Suppose we need the mean nearest-neighbour distance of Sc3GaO6 (R3) to be 1.937 Å, within 0.007 Å. Calculations with SevenNet-0+D3(BJ) in SevenNet tell us which share of Sc replaced by Al achieves this. Calculations are available only at the following settings: 0, 33.3, 66.7 and 100 %.

A first calculation at 66.7 % yields 1.902 Å.

The value is below the target, but a single run does not show the direction, so we try 33.3 % next and obtain 1.941 Å. That is close enough to the target of 1.937 Å, and the search stops.